The task was to find, by calculation with PBE in VASP, the strain along [100] under uniaxial stress at which CsSnIBrCl (P4/mmm) has a density of 3.883 g/cm³ within 0.007 g/cm³. I should say that runs are possible at -2.4, -1.2, 0, +1.2 and +2.4 % and at nothing in between.

At 0 %, the first calculation gave 3.863 g/cm³. The value so far is too low. Since stretching a crystal usually lowers its density, the next setting belongs on the side that corrects this, so I tried -2.4 %, which gives 3.928 g/cm³. A straight line through the last two runs reaches the target at about -0.7 %. The nearest setting available is -1.2 %, which gave 3.896 g/cm³. The closest result comes from -1.2 %, at 3.896 g/cm³, and it still lies outside the tolerance. The target of 3.883 g/cm³ sits between the results for -1.2 % and 0 %, two neighbouring settings, and a straight line between those results would reach it at about -0.7 %.